## Using pressure to adjust the band gap of YGa2N3 (Cm)

Our task is to find the pressure that brings the band gap of YGa2N3 (Cm) to 2.590 eV, within 0.010 eV. Each trial is a calculation with GLLB-SC, run in GPAW. The crystal structures were relaxed beforehand with PBEsol, a different method from the one used for these values. The available settings are limited to 0, 2.5, 5 and 7.5 GPa. Other settings cannot be computed.

We start at 0 GPa. The result is 2.444 eV. The opening run, at one extreme of the settings, fell short of the target. Because of this, only settings on one side are left. We try 2.5 GPa next and obtain 2.516 eV. A linear estimate from the last two runs puts the target at about 5.1 GPa. The closest setting we can use is 5 GPa, and it gives 2.589 eV. We are now within the tolerance, and the search is complete.